## The biaxial strain in the (010) plane at which GaIn4Sb4P (Cm) reaches a given density

The task is to find the biaxial strain in the (010) plane at which GaIn4Sb4P (Cm) has a density of 5.43 g/cm³, within 0.01 g/cm³. The runs use PBE in Quantum ESPRESSO 7.5. The calculations can be done at -2, -1, 0, +1 and +2 % and at no other setting.

At 0 %, the first run gives 5.29 g/cm³. Because stretching a crystal usually lowers its density and the current value is too low, the next setting to try is -1 %. This yields 5.36 g/cm³. Draw a straight line through the last two results. It meets the target at roughly -2.0 %. Next run: -2 %, giving 5.43 g/cm³. The target was 5.43 g/cm³. This result is within the tolerance, so the search ends.